Determination of the share of Si replaced by Ga at which TiSi2 (Fddd) reaches a specified lattice parameter b

The aim is to determine the share of Si replaced by Ga for which TiSi2 (Fddd) attains a lattice parameter b of 8.274 Å, within a tolerance of 0.005 Å. The calculations are carried out in VASP 6.6.1 with PBEsol. Calculations are available only at the following settings: 0, 4.17, 6.25 and 25 %.

The initial setting is 6.25 %, and the corresponding result is 8.205 Å. As the result falls short of the target and the direction of change is not yet known, a further run follows at 4.17 %, giving 8.193 Å. From the last two runs, a linear estimate puts the target at about 18.2 %. Of the settings available, 25 % lies closest, and there the result is 8.272 Å. This is close enough to the target of 8.274 Å to satisfy the tolerance. The search therefore ends, having required three runs.